Calculations with PET-OMAD-S in UPET search 12 crystals of space group I4_1/a for a linear thermal expansion coefficient at 300 K of 6.66 ×10⁻⁶/K, within 0.50 ×10⁻⁶/K, one candidate at a time. For each candidate, earlier calculations already provide the Debye temperature. The following table summarises these values.

```
candidate	elastic Debye temperature (K)
BaMoO4	286.90
MoPbO4	258.55
BiAsO4	345.67
KTcO4	233.07
SnSiO4	536.84
BaWO4	255.14
HfSiO4	598.04
ZrGeO4	586.72
SrMoO4	356.11
WPbO4	223.92
GeSnO4	428.73
CaMoO4	405.71
```

The choice follows a trend from earlier results for crystals of space group I4_1/a: those with a higher Debye temperature mostly have a smaller linear thermal expansion coefficient at 300 K.

1. We begin with BaMoO4 and obtain 14.08 ×10⁻⁶/K.
2. To bring the result down, the next candidate is CaMoO4, whose Debye temperature of 405.71 K is higher. It gives 14.44 ×10⁻⁶/K.
3. The result for CaMoO4 moves away from the target, against the rule of thumb, so the Debye temperature is not all that matters. The search goes on. Since the value is too high, the search moves to SnSiO4, whose Debye temperature is higher at 536.84 K. Its result is 6.73 ×10⁻⁶/K.

This crystal is the one the search looks for, so the search ends.